At which pressure does the density of GaSb (wurtzite) come to 5.79 g/cm³, within 0.02 g/cm³? The following runs with PET-MAD-S 1.6 in UPET settle this. Only the settings 0, 1, 2, 3 and 4 GPa can be used for runs.

At 4 GPa, the first calculation gives 5.89 g/cm³. The current value is too high. Since pressure raises the density, the next setting has to lie on the side that corrects this, which is 3 GPa. It gives 5.80 g/cm³. That is close enough to 5.79 g/cm³ to fall within the tolerance, and the search stops after two runs.